## Looking through crystals that contain arsenic for the right transverse speed of sound

Which of the 14 crystals that contain arsenic has a transverse speed of sound of 2.55 km/s, give or take 0.09 km/s? I checked one candidate at a time with PET-OMAD-S calculations in UPET 0.3.1. Here is the mean nearest-neighbour distance for each candidate, taken from earlier calculations:

```
candidate	structure	mean nearest-neighbour distance (Å)
AlGa3Sb2As2	Cmm2	2.523
Al2GaAs3	P3m1	2.456
Pb3As2O8	C2	1.890
Cd2SiSnAs4	Ama2	2.448
CoAsS	P2_13	2.266
BaNaAs	P-6m2	3.051
AlGa4Sb4As	Cm	2.576
In8AsP7	Fmm2	2.549
Cs2AgAsBr6	Fm-3m	2.897
Ga3In2AuAs6	P3m1	2.490
Al5GaIn6As2P10	P1	2.419
B3SbAsP	Imm2	2.061
GaIn3As3N	Pm	2.318
Al3BAs4	R3m	2.311
```

To choose, I relied on what earlier results show for crystals that contain arsenic: where the mean nearest-neighbour distance is larger, the transverse speed of sound is mostly lower. Al2GaAs3 came first and gave 2.94 km/s. Since the result was too high, I moved to a crystal with a larger mean nearest-neighbour distance, AlGa4Sb4As (2.576 Å), and got 2.36 km/s. A linear estimate from the last two results gives a mean nearest-neighbour distance of about 2.537 Å. The nearest candidate still left was In8AsP7 (2.549 Å), which gave 2.52 km/s. That puts it within the tolerance, so I stopped the search with this crystal.